For 11 crystals that contain cadmium, the question is which one has a volume per atom of 18.1 Å³, give or take 0.7 Å³. The volume per atom of each candidate is calculated in turn with PBEsol in Quantum ESPRESSO 7.5.

For each candidate, the table gives the mean atomic mass, which is known beforehand.

```
candidate                  mean atomic mass (u)
MgZnCd2Te4 (P222_1)                       103.1
Mg2CdAsP (Pmm2)                            53.4
ZrCdO3 (cubic perovskite)                  50.3
Cd5SeS4 (I-4m2)                            76.9
Cs2CdSeSO6 (R3m)                           53.2
MgAl4CdO8 (F-43m)                          26.6
Zn3CdSeS3 (Pm)                             60.5
Mg2Zn3CdO6 (Cm)                            37.8
ZnCdCu2O4 (P4/mmm)                         46.1
Cd7HgSe8 (P3m1)                           101.2
CdP2O6 (P-31m)                             30.0
```

Within crystals that contain cadmium, earlier results point to a larger volume per atom for those with a higher mean atomic mass, in most cases. This serves as a guide in the search.

The search begins with Mg2Zn3CdO6, which gives 12.5 Å³.

Too low. The search turns to Mg2CdAsP, whose mean atomic mass of 53.4 u is higher, and finds 20.3 Å³.

Drawing a straight line through the last two points, the target lies near a mean atomic mass of 49.0 u. The closest candidate left is ZrCdO3, at 50.3 u, with a result of 13.7 Å³.

The result falls short of the target. Moving to a higher mean atomic mass, the next candidate is Cs2CdSeSO6 (53.2 u), which gives 17.9 Å³.

With this result, the search has found its crystal.